The aim is to find the biaxial strain in the (110) plane at which the lattice thermal conductivity at 300 K of InP (zinc blende) reaches 56.6 W/(m K), to within 0.4 W/(m K). This is determined from calculations with PBEsol in VASP. Runs can be carried out at -2.25, -1.5, -0.75 and 0 %, and nowhere in between.

The first run, at 0 %, gives 65.4 W/(m K). With the first result too high at an end of the range, only one side of the settings was left to try. Setting -0.75 % came next and yielded 62.9 W/(m K).

The last two runs, joined by a straight line, reach the target at approximately -2.64 %. The next run is therefore at -2.25 %, which gives 56.6 W/(m K). That is close enough to the target of 56.6 W/(m K), and the search stops after three runs.